Target: a band gap of 4.5 eV, within 0.2 eV, among 8 films that contain hafnium. Each candidate is calculated separately with r2SCAN+D3(BJ)-ATM in the unnamed plane-wave code.

For each candidate, the mean nearest-neighbour distance from earlier calculations is as follows.

| candidate | crystal structure | film | mean nearest-neighbour distance (Å) |
|---|---|---|---|
| HfTiSi3Ge(100) | C2 | 8.6 Å | 2.522 |
| HfSiO4(110) | I4_1/amd | 11.6 Å | 1.708 |
| SrHfO3(100) | Pnma | 5.8 Å | 2.074 |
| HfAl(11-20) | WC type | 10.7 Å | 2.846 |
| HfTaNbC3(110) | I4mm | 9.0 Å | 2.160 |
| Hf2CN4(10-11) | P-3m1 | 8.5 Å | 1.705 |
| HfTiN2(001) | Pmmn | 5.3 Å | 2.125 |
| HfN(001) | rock salt | 9.1 Å | 2.176 |

Among films that contain hafnium, a larger mean nearest-neighbour distance mostly goes with a smaller band gap, according to earlier results. The choice of the next candidate follows this trend.

First, HfTiSi3Ge(100) is calculated, giving 0.0 eV. This is too low, so a crystal with a smaller mean nearest-neighbour distance is next: HfSiO4(110), with a mean nearest-neighbour distance of 1.708 Å. It gives 5.2 eV. Since the result exceeds the target, the search turns to SrHfO3(100), whose mean nearest-neighbour distance is larger, at 2.074 Å. Its result is 3.7 eV. The closest result was that of HfSiO4(110), 5.2 eV. By the computed values and the search rule, the wanted mean nearest-neighbour distance lies between 1.708 Å and 2.074 Å. The list of untried candidates contains none in this range, and the search ends here without a match.